This search concerns GaInP2 (P3m1): which biaxial strain in the (0001) plane brings its strain normal to the plane to 0.73 %, within 0.07 %? Each run is a calculation with PBE+D3 in CP2K. Calculations are possible at -1.6, -0.8, +0.8 and +1.6 % and at no other settings.

The search begins at +1.6 %, with a result of -0.71 %. The value obtained is too low. Physically, a crystal that is stretched in a plane usually gets thinner across it. The search accordingly proceeds to -0.8 %, with a result of 0.37 %. The last two runs, joined by a straight line, point to about -1.60 %. At -1.6 %, the nearest setting available, the result is 0.74 %. This is within the tolerance, and the search ends here.

For reference, the runs are collected in the following table in the order carried out.

| strain (%) | normal strain (%) |
|---|---|
| 1.6 | -0.71 |
| -0.8 | 0.37 |
| -1.6 | 0.74 |